The question is which of 9 crystals of space group Pmm2 that contain iodine has a formation energy of -1.198 eV/atom, to within 0.020 eV/atom. The formation energy is calculated for one candidate at a time with MACE at the MACE-MPA-0 level.

For each candidate the volume per atom has been computed before, and the results are set out here.

| candidate | volume per atom (Å³) |
|---|---|
| SrHgPI | 36.13 |
| BaZnAsI | 40.05 |
| CaZnAsI | 34.86 |
| SrCaPI | 43.13 |
| CaCdAsI | 38.44 |
| MgCoPI | 24.53 |
| CaMgAsI | 36.57 |
| MgNiPI | 25.10 |
| MgZnPI | 28.67 |

Which candidate to try is decided with reference to crystals of space group Pmm2 that contain iodine, for which earlier work shows that a larger volume per atom is mostly accompanied by a lower formation energy.

The first candidate is BaZnAsI, whose formation energy comes out at -0.836 eV/atom. Being too high, the result points towards a larger volume per atom. The choice falls on SrCaPI (43.13 Å³), which gives -1.198 eV/atom. This is the crystal that was sought, and the search ends after two runs.